Target: a volume per atom of 13.2 Å³ for In2O3 (Pbcn), within 0.1 Å³. Calculations with r2SCAN+D3(BJ) in the unnamed plane-wave code search over share of In replaced by Y. Runs can be made at 0, 25, 62.5, 75 and 100 % and at no other settings.

The first run, at 75 %, gives 13.5 Å³.

That is too high, and one run does not show which way to go. A second run at 100 % gives 14.0 Å³.

A linear estimate from the last two runs puts the target near 60 %. The closest setting, 62.5 %, yields 13.2 Å³.

The run at 62.5 % lands within tolerance: 13.2 Å³. Total: three runs.